The task is to find, among 13 crystals that contain carbon, one whose minimum direct gap is 1.45 eV to within 0.10 eV. Each candidate is calculated in turn with WC in GPAW. The structures were not relaxed with the same method: that step was done earlier with r2SCAN.

We already know the mean atomic mass of all candidates:

```
candidate            mean atomic mass (u)
SnCO4 (R-3m)                         32.5
Li4TiCO6 (C2)                        15.3
KTeCN (Pbcm)                         48.2
Sc2H2C (I-4m2)                       20.8
Na2ScPCO7 (P2_1/m)                   20.5
Be2C (antifluorite)                  10.0
Pb2CBr2O3 (P4/mbm)                   79.3
CaC2 (rutile)                        21.4
Al4CO4 (Cmc2_1)                      20.4
Lu2H2C (I-4m2)                       72.8
Ba2Li2CS (P-6m2)                     55.4
KCSN (Pbcm)                          24.3
Si4PbC5 (Cm)                         38.0
```

For crystals that contain carbon, earlier results suggest that the minimum direct gap tends to be smaller when the mean atomic mass is higher. We let this guide the search.

1. Starting with KCSN, we find a minimum direct gap of 4.11 eV.
2. Too high. We therefore choose Lu2H2C, whose mean atomic mass is higher (72.8 u), and find 1.43 eV.

Since this crystal meets the target, the search is finished after two runs.